**The pressure of ZnO (wurtzite) as a function of isotropic strain: search for the target value**

At which isotropic strain does the pressure of ZnO (wurtzite) come to −9.82 GPa, within 0.40 GPa? This is answered by LDA calculations carried out in the unnamed plane-wave code. Calculations can be carried out only at +0.6, +1.2, +1.8, +2.4 and +3 %.

At +1.2 %, a value of −5.32 GPa is obtained. It is known that compressing the lattice raises the pressure. With the current value too high, +1.8 % was therefore chosen next, and −7.65 GPa was obtained. A linear estimate from the last two runs puts the target near +2.36 %. At +2.4 %, the closest setting available, −9.78 GPa is obtained. This result lies within the tolerance of the target value, so no further runs were made.